# Formation energy of Ag2CO3 (P2_1/m) as a function of share of Ag replaced by Li

To locate the share of Ag replaced by Li that brings the formation energy of Ag2CO3 (P2_1/m) to -1.296 eV/atom (tolerance 0.060 eV/atom), we carried out a series of PBEsol calculations with Quantum ESPRESSO. Calculations are available only at the following settings: 0, 25, 50, 75 and 100 %.

The first run, at 75 %, gives -1.626 eV/atom.

As the result lies below the target and a single run does not indicate which way to proceed, we tried 50 %, which gives -1.336 eV/atom. The tolerance is thus satisfied, and the search terminates after two runs.